### Crystals of four elements: screening by band gap

Target band gap: 3.00 eV, within 0.20 eV. Candidates: 12 crystals of four elements. Calculated one by one, r2SCAN0, VASP. Relaxation was done separately, with r2SCAN.

Mean atomic mass is already known for every candidate. Listed below.

| candidate | mean atomic mass (u) |
|---|---|
| CsLiNb2O6 (P4/mmm) | 42 |
| Ga5Sb2As2P (R3m) | 77 |
| CsRbGa2S4 (C2) | 61 |
| VCd2SbAs4 (Pmm2) | 87 |
| CaAg2SiS4 (I222) | 52 |
| MgZnSn2As4 (I-42m) | 78 |
| Ba2TiPbO6 (P4/mmm) | 63 |
| Y6ScInN8 (P2/m) | 50 |
| CsNaNb2O6 (P4/mmm) | 44 |
| CsKNb2O6 (P4/mmm) | 45 |
| NbCd2SbAs4 (Pmm2) | 92 |
| V2GaInO8 (P2) | 35 |

Among crystals of four elements, earlier results link a higher mean atomic mass to a smaller band gap in most cases. The choice follows this.

Run 1 is V2GaInO8. Its band gap comes out at 3.95 eV. Too high. Next comes CsKNb2O6, whose mean atomic mass is higher at 45 u. Its result is 3.54 eV. Linear estimate for mean atomic mass: 58 u. CsRbGa2S4 is closest among those left, with 61 u. Value 5.22 eV. CsRbGa2S4 breaks the trend. Cannot rely on mean atomic mass alone. Search goes on. Over target, so higher mean atomic mass next. Candidate VCd2SbAs4, mean atomic mass 87 u. Result: 0.00 eV. From the last two results, a straight line points to a mean atomic mass of about 72 u. Ran Ga5Sb2As2P (77 u): 1.05 eV. Linear estimate: mean atomic mass near 58 u. Nearest remaining candidate is Ba2TiPbO6, at 63 u. Got 3.01 eV. The crystal we looked for is found. The search ends.